We looked for a crystal with a work function of 3.88 eV, give or take 0.03 eV, among 12 films that contain tin. Candidates were calculated one by one with PBEsol in VASP. Earlier calculations have already provided the mean nearest-neighbour distance for all candidates. They are:

```
candidate        crystal structure                     film  mean nearest-neighbour distance (Å)
Ni3Sn(0001)               P6_3/mmc                    6.3 Å                                 2.53
ZnCo2Sn(110)                P4/mmm                    8.6 Å                                 2.50
AuSn4(001)                    Ccce                   13.1 Å                                 2.77
ZnNiGeSn(10-10)                  –   7 Å, Ge at the surface                                 2.45
Cu2AuSn(001)                  Cmcm                    8.8 Å                                 2.68
Ti3Sn(001)                    Cmcm                    7.0 Å                                 2.78
CuAuSn2(010)                  Imm2                   15.7 Å                                 2.63
MgAgSn(001)                      –  10 Å, Sn at the surface                                 2.81
Zn2Ag3Sn3(111)                   –   9 Å, Sn at the surface                                 2.77
CuAgAuSn(11-20)               P3m1                    6.3 Å                                 2.57
Fe3Sn(0001)               P6_3/mmc                    6.4 Å                                 2.48
AgPd2Sn2(11-20)               P3m1                    4.4 Å                                 2.70
```

The choice is guided by earlier results for films that contain tin, where the work function is mostly smaller when the mean nearest-neighbour distance is larger. We start with Fe3Sn(0001), which gives 4.67 eV. Since that is too high, we pick Ti3Sn(001), whose mean nearest-neighbour distance is larger at 2.78 Å. Its result is 4.30 eV. That is too high, so next comes a crystal with a larger mean nearest-neighbour distance: MgAgSn(001), at 2.81 Å. It gives 3.86 eV. That fits, so the search stops with this crystal.